## Using biaxial strain in the (100) plane to adjust the density of BiSbTe2Se (C2/m)

The goal is a density of 7.10 g/cm³ for BiSbTe2Se (C2/m), with a tolerance of 0.02 g/cm³. We vary the biaxial strain in the (100) plane and calculate each case with PBE+D3(BJ) in VASP. Only a fixed set of settings can be run: -3, -1.5, 0, +1.5 and +3 %.

Our first run is at 0 %. It yields 7.19 g/cm³. Here the result is too high. Since stretching a crystal usually lowers its density, we can tell where to look rather than guess. The next run uses +3 %, and it yields 7.01 g/cm³. A straight line through the last two runs reaches the target at about +1.5 %. The nearest available setting is +1.5 %, which gives 7.09 g/cm³. The result lies within the tolerance, so no further runs are needed.